## Finding the pressure at which MgZn2O3 (P-3m1) reaches a given band gap

At which pressure does the band gap of MgZn2O3 (P-3m1) come to 3.62 eV, to within 0.02 eV? We answer this question with HSEsol calculations in the unnamed plane-wave code. It should be mentioned that the crystal structures had been relaxed with PBE before these values were calculated. Runs may be carried out at 0, 3, 6, 9 and 12 GPa, and at no other settings.

The first run, at 9 GPa, gives 3.72 eV. The result lies above the target. To learn in which direction to move, we make a second run at 3 GPa and obtain 3.50 eV. A straight line through the last two runs reaches the target at about 6.3 GPa. The nearest available setting is 6 GPa, which gives 3.61 eV. This agrees with the target within the tolerance, and the search concludes.